Search for a target mean nearest-neighbour distance among crystals that contain titanium

This section identifies which of 11 crystals that contain titanium has a mean nearest-neighbour distance of 2.80 Å, within 0.02 Å. The mean nearest-neighbour distance is calculated for one candidate at a time with PBEsol in the unnamed code. The table below lists the candidates together with their known mean atomic mass.

| candidate | structure | mean atomic mass (u) |
|---|---|---|
| HfTi2VSi8 | Cm | 46 |
| TiNi2Pt2Mo | Cm | 109 |
| TiTa | CsCl type | 114 |
| ZrHf2TiN4 | I4/mmm | 69 |
| ZrTi5CrN7 | I4mm | 34 |
| Ti4In2BO | P-3m1 | 56 |
| Ti3Co4Cu | R-3m | 55 |
| TiSi3O8 | R3m | 22 |
| TiW7 | Pm-3 | 167 |
| Hf2TiCo3SiGe2 | Pm | 84 |
| TiAl2Ni | P4/mmm | 40 |

Earlier results for crystals that contain titanium show that those with a higher mean atomic mass mostly have a larger mean nearest-neighbour distance. This trend guides the choice of candidates. The first candidate is Hf2TiCo3SiGe2, with a mean nearest-neighbour distance of 2.45 Å. The value lies below the target. The search therefore moves to TiTa, with a higher mean atomic mass of 114 u, and obtains 2.80 Å. The result matches the target of 2.80 Å within the tolerance, so this is the crystal that was looked for.